Which of 15 crystals that contain aluminium has a maximum zone-centre phonon frequency without LO shift of 411.0 cm⁻¹, to within 10.0 cm⁻¹? To answer this, the maximum zone-centre phonon frequency without LO shift is calculated candidate by candidate with PET-OMat-S, using UPET 0.3.1.

The following table lists the mean nearest-neighbour distance of each candidate, as known from earlier calculations.

```
candidate   structure  mean nearest-neighbour distance (Å)
AlMo4C3      P6_3/mmc                                2.211
Al4SbAs3         P3m1                                2.510
Al2NiCu       Heusler                                2.533
Al3CuAg          P2/m                                2.548
AlBiO3       P6_3/mmc                                1.982
Sc3AlCu2       P4/mmm                                2.823
Al2Ru          I4/mmm                                2.607
LaAlSi         I4_1md                                2.723
Al3Ga3AsP5         P1                                2.389
Al2Se2S          Imm2                                2.299
Nb2Al3Ni     P6_3/mmc                                2.580
Sc6Al2CN        Fm-3m                                2.413
AlGaCu2S4         I-4                                2.295
TiAl2Mo        I4/mmm                                2.752
AlIn3N4            Cm                                2.040
```

For crystals that contain aluminium, earlier results indicate that a larger mean nearest-neighbour distance mostly comes with a lower maximum zone-centre phonon frequency without LO shift, so the next candidate is picked accordingly. The first candidate is Al3Ga3AsP5, for which the maximum zone-centre phonon frequency without LO shift comes out as 427.4 cm⁻¹. To bring the value down toward the target, a crystal with a larger mean nearest-neighbour distance is chosen next: Sc6Al2CN, at 2.413 Å, which gives 528.0 cm⁻¹. For Sc6Al2CN the result departs from the target instead of approaching it, so the mean nearest-neighbour distance cannot be all that matters. The search goes on from here. Because the last result is too high, we move to Al2Ru, whose mean nearest-neighbour distance of 2.607 Å is larger. The calculation yields 433.4 cm⁻¹. From the last two results on a straight line, the target lies at about 2.653 Å in mean nearest-neighbour distance. The run on LaAlSi (2.723 Å) gives 408.3 cm⁻¹. This crystal thus meets the target within the tolerance, which concludes the search after four runs.